Finding the strain along [0001] under uniaxial stress that gives Al2GaAs2P (P3m1) a target mean nearest-neighbour distance

Our aim is a mean nearest-neighbour distance of 2.4071 Å for Al2GaAs2P (P3m1), within 0.0008 Å. The setting to vary is the strain along [0001] under uniaxial stress, and each run is a PBEsol+D3 calculation in GPAW. Runs can be done at -1.5, -0.75, 0, +0.75 and +1.5 %, but not at any setting in between or beyond.

A first calculation at -1.5 % yields 2.3973 Å.

So far the value is too low. Since stretching a crystal usually moves its atoms apart, the next setting to try is 0 %, which gives 2.4055 Å.

The direction was right, but the step fell short. Continuing to +0.75 % gives 2.4093 Å.

No setting hits the target. The target of 2.4071 Å lies between the results for 0 % and +0.75 %, which are neighbouring settings, but neither is close enough. The nearest is 0 % with 2.4055 Å. A straight line between the two results reaches the target at about +0.32 %.